**Screening crystals of space group C2 by band gap**

Which of 11 crystals of space group C2 has a band gap of 1.423 eV, within 0.100 eV? We calculate the band gap one candidate at a time with PBEsol in GPAW. All structures were relaxed with PBE before these calculations.

For each candidate, the mean atomic mass is already known:

| candidate | mean atomic mass (u) |
|---|---|
| W2MoSiGe5 | 95.0 |
| Sc2Al2GaInN6 | 34.4 |
| NaLiTaNbO6 | 40.0 |
| GaIn10Pb | 118.8 |
| SiGe3S8 | 41.9 |
| GaIn10Sn | 111.4 |
| Sb2AsPO8 | 39.8 |
| Zn2GeP2I2 | 74.2 |
| Ta3NbP4 | 95.0 |
| GaIn10Ge | 107.5 |
| Si2GeO6 | 25.0 |

We let earlier results guide the choice: for crystals of space group C2, the band gap is mostly smaller where the mean atomic mass is higher.

The first candidate is NaLiTaNbO6, and its band gap comes out as 3.665 eV.

The value lies above the target, so the next candidate has a higher mean atomic mass: W2MoSiGe5 at 95.0 u, giving 0.000 eV.

Fitting a straight line to the last two results places the target at a mean atomic mass of about 73.6 u. Zn2GeP2I2, at 74.2 u, is the closest of those left, and its result is 0.772 eV.

Since the value is too low, we choose SiGe3S8, with a lower mean atomic mass of 41.9 u, and obtain 1.458 eV.

With this the target 1.423 eV is reached, and this crystal is our answer. The search uses four runs.